Searching films that contain indium for a wanted band gap

The question was which of these 16 films that contain indium has a band gap of 1.433 eV, give or take 0.060 eV. I ran the candidates one by one with PBEsol in VASP 6.6.1.

Below is what earlier calculations give for the mean nearest-neighbour distance of each candidate.

```
candidate          crystal structure                    film  mean nearest-neighbour distance (Å)
InAgSe2(11-20)                  R-3m                   9.9 Å                               2.6929
Sc2AlIn3N6(010)                 C2/m                   9.6 Å                               2.1226
Al3InN4(11-20)                  P3m1                   8.0 Å                               1.8792
Sc2InFeNi(100)                     –  7 Å, Fe at the surface                               2.5377
GaIn4As4P(11-20)                 R3m                   8.4 Å                               2.5358
InAlSb2(11-20)                  P3m1                   6.7 Å                               2.7017
AlIn2SbAs2(11-20)               P3m1                   8.7 Å                               2.5716
AlInSbP(11-20)                   R3m                   4.3 Å                               2.4392
AlInBSb3(010)                     Cm                   6.2 Å                               2.4337
InPb(010)                       C2/m                   6.9 Å                               3.2378
In2AuSn2(010)                   Fmm2                   4.9 Å                               2.9665
Al3In2AsP4(100)                 Imm2                   8.0 Å                               2.3917
Ga2InSb3(100)                  I-4m2                   8.8 Å                               2.6769
In5As4P(11-20)                   R3m                   8.6 Å                               2.5927
InTlSe2(101)                  I4/mcm                  10.4 Å                               2.6973
In3Sb2As(11-20)                P-3m1                   4.1 Å                               2.7109
```

Earlier results for films that contain indium show that those with a larger mean nearest-neighbour distance mostly have a smaller band gap. I used that to pick the next candidate. The first candidate was InAgSe2(11-20). Its band gap came out at 0.000 eV. The value was too low, so the next candidate needed a smaller mean nearest-neighbour distance. Al3InN4(11-20) has 1.8792 Å. Its result was 1.405 eV. That matches 1.433 eV within the tolerance. This is the one. It took two runs.